The task is to pick, from 12 crystals that contain tantalum, one with a formation energy of −0.4182 eV/atom, allowing 0.0300 eV/atom either way. The formation energy of each candidate is calculated with PET-OMAD-S in UPET, one at a time. Before starting, it helps to look at the mean nearest-neighbour distance of the candidates, which earlier calculations have already provided.

```
candidate           mean nearest-neighbour distance (Å)
Ta3Nb (Fm-3m)                                     2.841
TiTa2Ru3 (P4/mmm)                                 2.679
TaReMoP3 (P-6)                                    2.443
TiTaMo (Imma)                                     2.719
Ta3SiGe5 (C2)                                     2.623
TaNbTe8 (P422)                                    2.870
Zr2HfTa3N6 (P-62m)                                2.204
Ta5As6 (P6_3/mcm)                                 2.586
Ta4VC5 (I4/mmm)                                   2.148
ZrTaMoSi6 (P2)                                    2.559
TaSiGe (P3_212)                                   2.609
TaPd2 (Immm)                                      2.761
```

To choose among the candidates, we relied on a trend seen in earlier results for crystals that contain tantalum: a larger mean nearest-neighbour distance mostly goes with a higher formation energy.

Our first choice is ZrTaMoSi6, with a calculated formation energy of −0.5755 eV/atom. This is too low, so we next take a crystal with a larger mean nearest-neighbour distance: Ta3SiGe5, whose mean nearest-neighbour distance is 2.623 Å. It gives −0.3577 eV/atom. From a linear estimate based on the last two results, a mean nearest-neighbour distance of about 2.605 Å should reach the target. The best match left is TaSiGe, at 2.609 Å, which gives −0.4339 eV/atom. This is the crystal we were looking for, so the search ends here after three runs.